The task is to find, among 11 crystals of two elements, a crystal with a band gap of 0.9 eV, within 0.1 eV. We calculate the band gap for one candidate after another, with revTPSS in VASP. We take the crystal structures as relaxed earlier with PBE+D3(BJ). For every candidate the mean atomic mass is known in advance, as listed below.

```
candidate    structure  mean atomic mass (u)
PtSe2        CdI2 type                   118
SnSe2        CdI2 type                    92
GaS        zinc blende                    51
Sb2Se3            R-3m                    96
HfS2         CdI2 type                    81
HfSe2         P6_3/mmc                   112
PtO2         CdI2 type                    76
Sb2S3             R-3m                    68
HfS2              Pa-3                    81
SnO             Pmn2_1                    67
NiTe2             Pa-3                   105
```

Among crystals of two elements, a higher mean atomic mass has mostly gone together with a smaller band gap in earlier results. This helps us decide which candidate to try next.

1. The calculation for SnSe2 comes first and gives 0.4 eV.
2. We are below the target, and a crystal with a lower mean atomic mass comes next: PtO2, at 76 u. Its result is 1.5 eV.
3. Since the value is too high, the next candidate should have a higher mean atomic mass. We take HfS2 (CdI2 type), with 81 u, which gives 0.9 eV.

With this, the target of 0.9 eV is met, and the search among the crystals ends.